Our aim is to tune the biaxial strain in the (001) plane until the in-plane stress of Ba2SrTi3O9 (Amm2) equals -4.3 GPa within 0.6 GPa, with every step computed using PBEsol in VASP. In answering it, we can draw only on calculations at -1.6, -0.8, +0.8 and +1.6 %, the settings at which runs are possible.

A first calculation at +0.8 % returns 2.8 GPa. The result up to this point is too high. It is known that more stretching needs more tensile stress, so the setting has to be shifted accordingly, and with -0.8 % the calculation gives -3.0 GPa. The last step went the right way but not far enough, so the next run is at -1.6 %, further on. It gives -6.2 GPa. Between the neighbouring settings -1.6 % and -0.8 % the result passes the target of -4.3 GPa, but neither of them lands within the tolerance. The search therefore stops here, with -0.8 % as the closest setting at -3.0 GPa. Drawing a straight line between the two results, one would expect to hit the target at about -1.12 %.